Looking through crystals that contain gallium for a set value of volume per atom

The question: which of 15 crystals that contain gallium has a volume per atom of 8.6 Å³, within 0.8 Å³? We calculate the volume per atom with PET-OMat-S in UPET 0.3.1, one candidate at a time. For each candidate we already know the mean atomic mass, shown in the table below.

```
candidate	mean atomic mass (u)
Sc4AlGaN6 (Cmmm)	30.0
MnGa2Se4 (I-42m)	72.9
Sc2AlGa3N6 (P3m1)	34.2
GaAu2Sn2Bi (P-4m2)	151.7
Y4AlGaSb6 (Pm)	98.6
LaSmCrGa6 (F-43m)	84.4
AlGaSbAs (P3m1)	73.3
Li2GaInI6 (Fm-3m)	96.0
TiGa6W (C2/m)	81.3
HfVGa4 (Pmmm)	84.7
Al2GaInS6 (R3)	43.1
Ga2O3 (Pbcn)	37.5
Ga2InAgS4 (I4/m)	61.3
Ga2AuBi3 (P6/mmm)	160.6
GaAl3N4 (Pm-3m)	25.8
```

Earlier results for crystals that contain gallium show that those with a higher mean atomic mass mostly have a larger volume per atom. We use this to guide the choice.

Starting with AlGaSbAs, we get 26.8 Å³. Above the target, so we choose GaAl3N4, whose mean atomic mass of 25.8 u is lower, and obtain 8.8 Å³. That is within the tolerance, so the search is over.